The target is a minimum direct gap of 3.312 eV (within 0.009 eV) for ZrO2 (P4_2/nmc). Calculations with PBE in GPAW locate the required thickness of a film with (100) faces. The structures used here come from relaxations with PBEsol. Within this study, simulations are restricted to 3.6, 7.2, 10.8 and 14.3 Å.

A first calculation at 3.6 Å returns 3.490 eV.

Starting from the outermost setting produced a result that was too high. This leaves one side of the range, and 7.2 Å is tried next, giving 3.314 eV.

The result agrees with the target of 3.312 eV within the tolerance, and the search is complete.